## Search among crystals that contain aluminium for a specified formation energy

To find which of 11 crystals that contain aluminium has a formation energy of -0.6278 eV/atom within 0.0700 eV/atom, calculations with PBEsol in ABINIT were carried out candidate by candidate. The following table gives the known mean atomic mass of every candidate.

| candidate | structure | mean atomic mass (u) |
|---|---|---|
| Sc2AlIn3N6 | Pm | 45 |
| LuAlO3 | P3m1 | 50 |
| AlInCu2Te4 | I-4 | 97 |
| Zr2AlSb | Pmn2_1 | 83 |
| AlGaInP3 | Imm2 | 51 |
| Al2SbP | P4/mmm | 52 |
| ScAlIn2N4 | P2/m | 45 |
| ScAlN2 | Pmn2_1 | 25 |
| AlGaInSb3 | Imm2 | 96 |
| Al3BP4 | Cc | 27 |
| Sc2AlN3 | I4/mmm | 26 |

Among crystals that contain aluminium, a higher mean atomic mass has been found in earlier results to go mostly with a higher formation energy, and the choice of candidates was guided accordingly.

The first candidate is AlGaInSb3, whose formation energy was calculated as -0.0947 eV/atom.

A crystal with a lower mean atomic mass was needed after this high value, and Zr2AlSb, at 83 u, was calculated, giving -0.6140 eV/atom.

With this, the sought crystal was found after two runs in total.